# Ge (P6_3/mmc): electron affinity controlled by thickness of a hydrogen-capped film with (10-10) faces

The aim was to find the thickness of a hydrogen-capped film with (10-10) faces for which the electron affinity of Ge (P6_3/mmc) equals 3.077 eV within 0.020 eV. All runs used r2SCAN in GPAW 26.7.0. Calculations are available only at the following settings: 3.5, 6.9, 10.4 and 13.9 Å.

At 6.9 Å, the calculation gives 3.381 eV. This lies above the target. A second run at 13.9 Å, needed to determine the direction of change, yields 3.554 eV.

The previous change moved the value away from the target. A run on the opposite side, at 3.5 Å, yields 3.082 eV. This agrees with the target of 3.077 eV within the tolerance, and the search ends after three runs.